Among 11 crystals that contain scandium, one is sought whose density equals 2.85 g/cm³ within 0.10 g/cm³. The candidates are calculated one after the other with PBE in VASP 6.6.1. The mean atomic mass is known for every candidate and is given in the following table.

| candidate | mean atomic mass (u) |
|---|---|
| Sc4Mo (P6/mmm) | 55.2 |
| ErSc2Sb3 (P-6m2) | 103.7 |
| ScH3Br2 (P6/mmm) | 34.6 |
| NaSc2 (P6/mmm) | 37.6 |
| Sc2AlN2 (P6mm) | 29.0 |
| Sc4InSb (P4/mmm) | 69.4 |
| ScH (rock salt) | 23.0 |
| ScAl2N3 (P3m1) | 23.5 |
| ScInTeSe (P3m1) | 91.6 |
| ErSc2Sb3 (Amm2) | 103.7 |
| ScAl2 (CdI2 type) | 33.0 |

The choice is guided by earlier results for crystals that contain scandium: where the mean atomic mass is higher, the density is mostly higher as well.

1. The first crystal calculated is Sc4InSb, with a result of 4.33 g/cm³.
2. As the value exceeds the target, the next candidate should have a lower mean atomic mass. This is ScAl2, at 33.0 u, which gives 2.84 g/cm³.

As this agrees with the target value of 2.85 g/cm³ within the tolerance, this crystal is the one sought.